**Control of the biaxial strain in the (001) plane to set the in-plane stress of Nb4CN2 (I4/mmm)**

We determine the biaxial strain in the (001) plane at which the in-plane stress of Nb4CN2 (I4/mmm) reaches -9.45 GPa within 0.90 GPa, using PBE calculations in VASP. Calculations are available only at the following settings: -1.5, -0.75, +0.75 and +1.5 %.

Starting at +0.75 %, the calculation returns 4.43 GPa. The current value is too high. Since more stretching needs more tensile stress, the next run uses -1.5 % and gives -10.01 GPa. This meets the target of -9.45 GPa within tolerance, and the search stops.